The question was what share of Te replaced by S brings the volume per atom of NbTe2 (CdI2 type) to 26.4 Å³, give or take 0.4 Å³. I searched for the answer with rev-vdW-DF2 in VASP. The settings available to me are 0, 12.5, 50, 87.5 and 100 %, and nothing in between.

The first calculation was at 50 %. It came out at 22.7 Å³. The result fell short of the target. I needed a second point to find the direction, so I tried 87.5 %. That gave 20.1 Å³. Wrong direction. On the other side, at 12.5 %, I got 25.2 Å³. That moved toward the target, though not enough. I continued to 0 % and got 26.5 Å³. Close enough to the target, so I stopped here. Exactly 26.4 Å³ should be reached near 1.0 %, interpolating between the results.